Among 8 sheets that contain lead, the aim was to find one whose ionisation energy is 7.268 eV, give or take 0.100 eV. Each candidate was calculated in turn with r2SCAN, using VASP. I should mention that the crystal structures were relaxed beforehand with rev-vdW-DF2, not with the method used here. Earlier calculations already give us the band gap for every candidate, listed here:

```
candidate	form	band gap (eV)
PbSb2Te4	2 layers	0.532
PbCl2	parallel, Cl over a deeper Cl	3.342
PbBr2	parallel, Br over Pb	3.126
PbSe	3 layers	1.330
Pb3SO6	single layer	3.151
PbSeO3	single layer	4.182
PbO	2 layers	2.381
SnPbO2	single layer	2.966
```

I chose candidates with one trend in mind: in earlier results for sheets that contain lead, those with a larger band gap tend to have a higher ionisation energy.

The first candidate was PbCl2, with an ionisation energy of 7.559 eV. Too high, so I moved to a crystal with a smaller band gap, namely PbBr2 (3.126 eV), which gave 7.242 eV. So this is the crystal in question, and the search ended after two runs.